# Finding the biaxial strain in the (001) plane that gives Si3Ge3N8 (Pm) the wanted minimum direct gap

For Si3Ge3N8 (Pm), the minimum direct gap should come to 3.75 eV, within 0.01 eV, and the task is to find the biaxial strain in the (001) plane that does this. Calculations are made with r2SCAN in VASP 6.6.1. The calculations can be set up at -1.6, -0.8, 0, +0.8 and +1.6 %, and at no other settings.

I start at +0.8 %, which gives 3.85 eV. This is above the target. To see how the value responds, I run at 0 % as well and get 3.92 eV. Linearly, the last two runs point to about +1.94 %. The run at +1.6 %, as close as the settings allow, gives 3.75 eV. That is close enough to the target of 3.75 eV, and the search stops after three runs.